Screening crystals that contain magnesium for a target value of the elastic constant C13

Using MACE-MPA-0 in MACE 0.3.16, the elastic constant C13 is calculated for one candidate after another, in order to find which of 11 crystals that contain magnesium reaches 8 GPa within 2 GPa.

The values of mean nearest-neighbour distance from earlier calculations are collected in the following table.

| candidate | structure | mean nearest-neighbour distance (Å) |
|---|---|---|
| Mg2ZnCdAgAu | P-6m2 | 2.7663 |
| MgZn2Se3 | P-3m1 | 2.6901 |
| MgGa6Pd | P4/mmm | 2.6263 |
| Mg3Si2GeP6 | P31m | 2.3070 |
| MgMnSeS | R3m | 2.6557 |
| MgSc2PbO6 | P-6m2 | 2.0564 |
| Ba2Mg | I4/mcm | 3.8032 |
| Mg2Zn2HgO5 | R3m | 2.0181 |
| Mg2ScAl3O8 | R-3m | 1.9594 |
| MgPbO3 | R3c | 2.0909 |
| Mg3AlGaO6 | R3m | 1.9620 |

The choice is guided by earlier results for crystals that contain magnesium: where the mean nearest-neighbour distance is larger, the elastic constant C13 mostly takes a smaller value.

The search begins with Mg3Si2GeP6. Its elastic constant C13 is calculated to be 36 GPa. The value is too high. Taking Mg2ZnCdAgAu next, whose mean nearest-neighbour distance is 2.7663 Å and thus larger, gives 33 GPa. Since the value is too high, a candidate with a larger mean nearest-neighbour distance is chosen, namely Ba2Mg (3.8032 Å). The calculation gives 8 GPa. This crystal therefore satisfies the condition, and the search ends after three runs.